The search covers 9 crystals of three elements. Sought: a maximum zone-centre phonon frequency without LO shift of 455 cm⁻¹ within 20 cm⁻¹, calculated with PET-MAD-S 1.6 in UPET 0.3.1, one candidate per run. Volume per atom of each candidate, from earlier calculations:

| candidate | volume per atom (Å³) |
|---|---|
| Sc2SnSe4 (I-4m2) | 25.3 |
| CsHg4As3 (P4/mmm) | 28.9 |
| Hf4RuN5 (I4/mmm) | 11.4 |
| AlCu2Ag (F-43m) | 13.6 |
| Na2NCl (P-6m2) | 19.0 |
| Na3Li3As2 (P3m1) | 20.7 |
| Nb3Al2W3 (Pmm2) | 16.3 |
| WPbO5 (Pc) | 13.8 |
| HfNbSi4 (Amm2) | 15.4 |

For crystals of three elements, volume per atom and maximum zone-centre phonon frequency without LO shift have mostly moved in opposite directions in earlier results: a larger volume per atom, a lower maximum zone-centre phonon frequency without LO shift. Candidates are picked accordingly.

The first candidate, Nb3Al2W3, gives 326 cm⁻¹. Since the value is below the target, WPbO5 follows, with its smaller volume per atom of 13.8 Å³. It gives 838 cm⁻¹. From a linear estimate the target lies at a volume per atom of about 15.7 Å³. HfNbSi4, with 15.4 Å³, comes nearest of those left and gives 450 cm⁻¹. That matches the target within tolerance. The search ends with this crystal.